We calculate the minimum direct gap of 13 crystals of space group Imm2 with WC in GPAW 26.7.0, one candidate at a time, until one comes within 0.090 eV of 0.635 eV. The structures used here were relaxed beforehand with r2SCAN.

Each candidate's mean atomic mass is available from the outset and is listed below.

| candidate | mean atomic mass (u) |
|---|---|
| Al2GaSb2As | 73.7 |
| Al2InAs3 | 65.6 |
| Al2InP3 | 43.6 |
| In2BAsP2 | 62.9 |
| Si2GeSnO8 | 31.3 |
| In2Se2S | 83.9 |
| GaBiTeS2 | 94.1 |
| GaIn2AsP2 | 72.7 |
| MgZn2Te3 | 89.6 |
| ZrSi2GeO8 | 29.0 |
| YAl3InN5 | 35.5 |
| Mg2SiH2O5 | 15.9 |
| Al3AsPN | 33.5 |

Earlier results for crystals of space group Imm2 show that those with a higher mean atomic mass mostly have a smaller minimum direct gap. This guides which candidate to try next.

1. First up is Al2InP3. The calculation gives a minimum direct gap of 1.537 eV.
2. We need to come down, so we try In2BAsP2, whose mean atomic mass of 62.9 u is higher. The calculation gives 0.574 eV.

That matches 0.635 eV within the tolerance, so this crystal is the one, found after two runs.